Among 12 crystals of space group Fmm2, one with a longitudinal speed of sound of 4.58 km/s, within 0.10 km/s, is wanted. Calculations with PET-OMat-S in UPET treat one candidate at a time.

For each candidate, the mean nearest-neighbour distance is already known from previous calculations. The table below shows these values.

| candidate | mean nearest-neighbour distance (Å) |
|---|---|
| PtIr7 | 2.726 |
| Cu3W4 | 2.605 |
| Ta3NbSi2 | 2.615 |
| Ag12SnSb3 | 2.981 |
| Al2Ga5InSb2P6 | 2.450 |
| Sr3Ca5In2Bi2 | 3.312 |
| Al2In2Sb3As | 2.639 |
| Al2Ga2As3P | 2.429 |
| Zn2Cd2SeS3 | 2.440 |
| Y2Sc4GaInN8 | 2.206 |
| HfTiTaAl9 | 2.718 |
| In2CdSnAs2P2 | 2.599 |

Among crystals of space group Fmm2, a larger mean nearest-neighbour distance has in earlier results mostly gone together with a lower longitudinal speed of sound. The search draws on this tendency.

Starting with Ag12SnSb3, we obtain 3.20 km/s. The next candidate, Ta3NbSi2, has a smaller mean nearest-neighbour distance of 2.615 Å, since the last result was too low. It gives 5.50 km/s. The last two results define a straight line. It reaches the target at a mean nearest-neighbour distance of roughly 2.761 Å, so PtIr7, at 2.726 Å, is next. Its value is 4.56 km/s. This lies within the tolerance. This crystal is the one that was sought.